# Finding the biaxial strain in the (001) plane that gives CoPd (Pmma) a chosen density of states near the Fermi level

The density of states near the Fermi level of CoPd (Pmma) is to be brought to 0.630 states/eV per atom, within 0.008 states/eV per atom, by varying the biaxial strain in the (001) plane. Each run is an rMS-RPBEl calculation in VASP. Structures had been relaxed with PBEsol before these calculations. The accessible settings are limited to -3, -1.5, 0, +1.5 and +3 %.

At 0 % the first run gives 0.712 states/eV per atom. The value is above the target, but one run cannot show the direction. At +3 % the result is 0.788 states/eV per atom. Drawing a straight line through the last two results puts the target near -3.2 %. The run at -3 %, the nearest setting, gives 0.631 states/eV per atom. That is within the tolerance. The search stops here, after three runs.